Matching a wanted band gap within crystals of four elements

We are looking among 11 crystals of four elements for one with a band gap of 0.715 eV, give or take 0.100 eV. Each candidate is calculated separately with rSCAN in VASP 6.6.1. We used structures already relaxed with PBE and did not relax them again.

The mean atomic mass of each candidate is already known and listed here.

| candidate | structure | mean atomic mass (u) |
|---|---|---|
| Ba2NbFeO6 | Amm2 | 52 |
| K2NaNb3Se9 | P3m1 | 73 |
| HfTi2CN2 | P3m1 | 52 |
| Al3In2Sb4As | Imm2 | 87 |
| ZrHf2SiO8 | Pmm2 | 50 |
| K2NaNb3S9 | P3m1 | 45 |
| NbMoCN | P3m1 | 54 |
| CaGa2Si2O8 | P-3c1 | 28 |
| CoNiCl2F2 | Cmmm | 38 |
| HfTi2VO8 | P2 | 38 |
| CaLi2Si2O6 | R-3 | 19 |

The choice follows a trend seen for crystals of four elements. Earlier results show that a higher mean atomic mass mostly comes with a smaller band gap.

The first calculation, for CaGa2Si2O8, gives a band gap of 4.403 eV. That is too high, so the next pick has a higher mean atomic mass: K2NaNb3Se9, at 73 u. It gives 0.299 eV. Too low. We move to a lower mean atomic mass and take NbMoCN, with 54 u, which gives 0.000 eV. The result for NbMoCN moved away from the target, against the rule of thumb, so mean atomic mass is not all that counts. We continue. Since that is too low, we choose K2NaNb3S9, with a lower mean atomic mass of 45 u, and obtain 0.636 eV. That matches the target 0.715 eV within the tolerance, so this is the crystal we wanted.